For WC (WC type), the question was at which biaxial strain in the (0001) plane its mean nearest-neighbour distance would equal 2.197 Å, within 0.001 Å. It was answered with PBE calculations run in GPAW. The settings open to the runs were limited to -3, -2, -1 and 0 %.

The starting point was 0 %, where the value came out as 2.207 Å. The value so far was too high. Since stretching a crystal usually moves its atoms apart, the next run used −1 %, which gave 2.197 Å. The result matched the target of 2.197 Å within the tolerance, and no further runs were made.